## Search over biaxial strain in the (001) plane for a chosen minimum direct gap in PbTiO3 (P4mm)

The minimum direct gap of PbTiO3 (P4mm) is to be brought to 1.97 eV (tolerance 0.02 eV) by varying the biaxial strain in the (001) plane. Each run uses PBEsol in VASP 6.6.1. Only the following settings are open for runs: 0, +1, +2 and +3 %.

The first calculation, at 0 %, yields 2.18 eV. The starting setting was the end of the available range, and its value was too high. The search can move in one direction only. Next: +2 %, giving 1.81 eV. Straight-line estimate: +1.1 %. Next run at the nearest available setting, +1 %. Result 1.96 eV. That meets the target 1.97 eV within tolerance. Search stopped after three runs.